We look for the strain along [100] under uniaxial stress at which HfTiSi2S8 (I-4m2) has a mean nearest-neighbour distance of 2.189 Å, within 0.001 Å, and run r2SCAN calculations in the unnamed code to find it. The data set contains runs at -2.25, -1.5, -0.75 and 0 % only.

The first run, at 0 %, gives 2.194 Å. So far the result is too high. Because stretching a crystal usually moves its atoms apart, the next run uses -1.5 % and obtains 2.185 Å. A straight line through the last two runs reaches the target at about -0.83 %. The nearest available setting is -0.75 %, which gives 2.189 Å. The target, 2.189 Å, is reached within the tolerance, and the search stops.